Our question: at what strain along [11-20] under uniaxial stress does the volume per atom of BaTiO3 (R3m) reach 12.87 Å³, within 0.01 Å³? We answer it with PBEsol calculations in the unnamed plane-wave code. The available settings are 0, +0.75, +1.5 and +2.25 %. No values in between can be computed here.

The first run is at 0 %. It gives 12.69 Å³. Physics tells us that stretching a crystal usually gives it more volume. The value is too low, so we step to +0.75 %. The result is 12.73 Å³. Right direction, too small a step. We continue to +1.5 %. There the value is 12.79 Å³. A linear estimate from the last two runs puts the target near +2.50 %. We take the closest setting we have, +2.25 %. The result is 12.87 Å³. The result lies within the tolerance. The search is over after four runs.